Which of the crystals of space group P3m1 that contain sulfur has the wanted minimum direct gap?

We look for a crystal with a minimum direct gap of 2.255 eV, within 0.060 eV. There are 13 crystals of space group P3m1 that contain sulfur to choose from. Each candidate is calculated on its own, with rSCAN in GPAW 26.7.0. We did not relax the structures with the same method. The relaxation was done before, with PBEsol.

The mean atomic mass of each candidate is already known. It is listed below.

```
candidate,mean atomic mass (u)
Pb2SeS,131
Zn4SeS3,55
ZnHgSeS,94
MgZnCd2S4,55
Cd6SeS5,76
Zn2CdS3,57
Zn3Te2S,81
Cd4SeS3,78
Zn2SeS,60
Zn3SeS2,57
BeCdSeS,58
Zn2BeSeS2,47
Zn6SeS5,53
```

Earlier results for crystals of space group P3m1 that contain sulfur show a pattern. Those with a higher mean atomic mass mostly have a smaller minimum direct gap. This guides our choice. First we calculate Zn2CdS3. Its minimum direct gap is 1.995 eV. The result is too low. Next comes a crystal with a lower mean atomic mass. We take Zn2BeSeS2 (47 u) and get 2.614 eV. A straight line through the last two results puts the target at a mean atomic mass of about 53 u. Of the crystals left, Zn6SeS5 comes nearest, with 53 u. It gives 2.232 eV. This is the crystal we were looking for.